The aim is to find the pressure for which SnO (Cmce) has a volume per atom of 17.242 Å³, with a tolerance of 0.200 Å³. Each run is a calculation with r2SCAN+D3(BJ) in VASP. Keep in mind that runs exist for 0, 2, 4 and 6 GPa only.

The first run, at 0 GPa, gives 17.710 Å³. Given that the value is too high and that pressure lowers the volume per atom, the appropriate next setting is 4 GPa. It yields 15.962 Å³. A straight line through the last two runs reaches the target at about 1.1 GPa. The nearest setting available is 2 GPa, which gives 16.660 Å³. The closest result is 17.710 Å³, obtained with 0 GPa. That setting and its neighbour form the pair 0 GPa and 2 GPa, whose results bracket 17.242 Å³ without either falling within the tolerance. A straight line between them meets the target at approximately 0.9 GPa.